Identifying a crystal with a target effective electron mass among crystals that contain zinc

The task was to identify which of 11 crystals that contain zinc has an effective electron mass of 0.296 mₑ within 0.008 mₑ. The effective electron mass was computed successively for individual candidates with LDA in ABINIT 10.8.3.

For each candidate, the minimum direct gap is already available from earlier calculations and is given in the table below.

```
candidate,structure,minimum direct gap (eV)
Mg3ZnSe4,P3m1,1.9
MgZnTe2,R3m,1.3
Mg3ZnO4,P3m1,2.2
MgZnGe2O6,R3,3.3
MgZnSi2O6,R3,5.1
MgZnO2,R3m,1.8
MgZnSe2,P3m1,1.6
Zn2HgS3,P3m1,0.6
Mg3ZnS4,P3m1,2.6
MgZnSe2,R3m,1.6
MgZnSn2O6,R3,2.3
```

The choice of candidates was guided by earlier results for crystals that contain zinc, in which a larger minimum direct gap mostly goes with a larger effective electron mass.

1. The first candidate, Mg3ZnS4, gives an effective electron mass of 0.223 mₑ.
2. To raise the result, we selected a crystal with a larger minimum direct gap: MgZnGe2O6, at 3.3 eV. Its calculation yields 0.299 mₑ.

With the tolerance met, this crystal is identified as the one sought.